The aim is to locate the biaxial strain in the (010) plane for which Hf2VCN2 (Imm2) has a mean nearest-neighbour distance of 2.131 Å, accurate to 0.004 Å, and UPET calculations at the PET-OMAD-S level serve this purpose. It should be kept in mind that the available settings are limited to -4.5, -3, -1.5 and 0 %.

A calculation at 0 % provides the starting value of 2.159 Å. The result so far was too high, and since stretching a crystal usually moves its atoms apart, the next run used -1.5 %, which gave 2.133 Å. Since this meets the target of 2.131 Å within the tolerance, the search ended here, having required two runs in all.